Finding the biaxial strain in the (0001) plane that gives SiH (P-3m1) the wanted maximum zone-centre phonon frequency without LO shift

Here's a search for the biaxial strain in the (0001) plane at which SiH (P-3m1) has a maximum zone-centre phonon frequency without LO shift of 2204.07 cm⁻¹ (tolerance 0.70 cm⁻¹). All runs are PET-MAD-S 1.6+D3(BJ), done in UPET 0.3.1. Runs are limited to -3, -2, -1 and 0 %, and no other settings are available.

I started at 0 % and got 2190.87 cm⁻¹. Since the first run used an extreme setting and its value was too low, the search can only move one way from there. The next run, with −2 %, gave 2198.33 cm⁻¹.

A straight line through the last two runs hits the target at about −3.5 %. The nearest setting available is −3 %, which gives 2204.23 cm⁻¹. That sits within the tolerance of the target, so no further runs are needed. Total: three runs.

All of the runs mentioned so far are collected here, oldest first:

```
strain (%),"max. phonon at Γ, no LO shift (cm⁻¹)"
0,2190.87
-2,2198.33
-3,2204.23
```